We want the strain along [010] under uniaxial stress at which Y4AsClO4 (P2/m) has a band gap of 1.15 eV. A deviation of up to 0.01 eV is acceptable. The calculations use r2SCAN in GPAW 26.7.0. Only the settings -1, -0.5, 0, +0.5 and +1 % are open to us.

We begin at 0 %. The result is 1.24 eV.
The value lies above the target. One point does not fix the direction. So we try +1 % next, which gives 1.32 eV.
Draw a straight line through the last two results. It meets the target near -1.12 %. We run the nearest setting, -1 %, and get 1.15 eV.
That result is close enough to the target of 1.15 eV. The search stops here.